The aim here is to find at which pressure the lattice parameter b of Ni3PdGe4 (Pm) comes to 3.392 Å, within 0.005 Å. I answer this with PBEsol calculations in VASP. Calculations can be carried out only at the following settings: 0, 5, 10 and 15 GPa.

My first run used 15 GPa and gave a value of 3.378 Å. Given that pressure usually shortens the lattice parameters, and that the value so far was too low, the appropriate next setting was 10 GPa. At this setting I found 3.402 Å. For the adjacent settings 10 GPa and 15 GPa, the results enclose 3.392 Å but remain outside the tolerance. I found the closest agreement for 10 GPa, with 3.402 Å. Linear interpolation between 10 GPa and 15 GPa suggests that the target corresponds to about 12.1 GPa.